We sought the strain along [001] under uniaxial stress at which the mean nearest-neighbour distance of TiSi (Pnma) reaches 2.471 Å, within 0.001 Å. The mean nearest-neighbour distance was calculated with MACE-MPA-0 in MACE. Only 0, +0.8, +1.6 and +2.4 % are available as settings for the runs.

The run at 0 % gives 2.456 Å. It is known that stretching a crystal usually moves its atoms apart. The result so far was too low, so the next setting was +0.8 %. This gave 2.463 Å. A straight line through the last two runs points to about +1.71 %. The run at +1.6 %, the nearest setting, gives 2.471 Å. The target was 2.471 Å, and this result is within the tolerance. The search ended after three runs.